# Setting the density of SrNbO3 (cubic perovskite) by varying the biaxial strain in the (001) plane

Our question concerns SrNbO3 (cubic perovskite): which biaxial strain in the (001) plane yields a density of 5.776 g/cm³ within 0.009 g/cm³? We proceed by running MACE-MPA-0 calculations in MACE 0.3.16. Calculations are available only at -2.25, -1.5, -0.75 and 0 %, so the answer has to be one of these settings.

We begin at -0.75 % and obtain 5.654 g/cm³.

Because stretching a crystal usually lowers its density and the current value is too low, the search moves to -2.25 %. The result there is 5.777 g/cm³. The result is therefore acceptable and no further runs are needed.